The mean nearest-neighbour distance of Ca2TiPtO6 (C2/m) is to reach 2.0663 Å, within 0.0009 Å, by choice of the biaxial strain in the (010) plane. Runs use MACE-MPA-0+D3(BJ) in MACE. The settings open to calculation are -1, -0.5, 0, +0.5 and +1 %, and no others.

At -1 % the result is 2.0526 Å. So far the result is too low, and because stretching a crystal usually moves its atoms apart, the search moves to 0 %: 2.0616 Å. A linear estimate through the last two results gives about +0.52 %. Nearest available is +0.5 %: 2.0661 Å. That is close enough to the target, so the search stops here.